This search looked for a bulk modulus of 161.69 GPa, within 5.00 GPa, among 13 crystals that contain gadolinium. The bulk modulus was computed candidate by candidate with SevenNet-0 in SevenNet 0.13.0. Values of formation energy for all candidates were available from earlier calculations and are tabulated below.

```
candidate	structure	formation energy (eV/atom)
GdY3Ti4O12	Pm	-3.2484
GdCN2F	Cmcm	-1.6861
GdPtBi	P4_2/mmc	-0.8340
GdYN2	P4/mmm	-1.6635
GdGaO3	R3c	-2.6700
GdScTe2	R-3m	-1.3171
GdGa3O6	C2/m	-2.2378
NaGdSeS	R3m	-1.7833
GdCd2	cubic Laves	-0.2844
Gd2AuSb4	P-4m2	-0.7424
GdSiO	R-3m	-2.1306
Gd2GaAu2Sb	P-6m2	-0.8402
Gd2TiN3	Immm	-1.5093
```

For crystals that contain gadolinium, earlier results indicated that the bulk modulus was mostly lower when the formation energy was higher. Candidates were picked on that basis. The search began with GdScTe2, which gave 58.76 GPa. Below target, so the search moved to a lower formation energy: GdY3Ti4O12 (-3.2484 eV/atom) gave 165.61 GPa. This crystal met the target, so the search stopped here.